Finding the biaxial strain in the (001) plane at which TaVO4 (Cmmm) reaches a target volume per atom

Which biaxial strain in the (001) plane gives TaVO4 (Cmmm) a volume per atom of 11.274 Å³? We accept results within 0.020 Å³. The calculations use VASP with PBE. The available settings are -0.8, 0, +0.8 and +1.6 %. Runs at any other setting are not possible.

The first run, at −0.8 %, gives 11.175 Å³. The last run gives a value that is too low. The next setting follows from the fact that stretching a crystal usually gives it more volume. It is 0 %, and it gives 11.286 Å³. That is within the tolerance, so the search stops here. To hit 11.274 Å³ exactly, the setting would be about −0.086 %, interpolated between the runs.